## The maximum zone-centre phonon frequency without LO shift of ZrS2 (single layer) as a function of biaxial strain in its plane

For ZrS2 (single layer), we need the biaxial strain in its plane at which its maximum zone-centre phonon frequency without LO shift comes to 347.8 cm⁻¹ within 1.0 cm⁻¹. We find it with PBE runs in VASP. We can run at -2, -1, 0, +1 and +2 % only.

A first run at −1 % returns 341.2 cm⁻¹. The value is below the target. With only one point, the direction is unclear, so we try 0 % and get 333.7 cm⁻¹. Linearly, the last two runs point to about −1.9 %. Running at −2 %, the nearest available, yields 348.5 cm⁻¹. This lies within the tolerance of the target, so the search ends after three runs.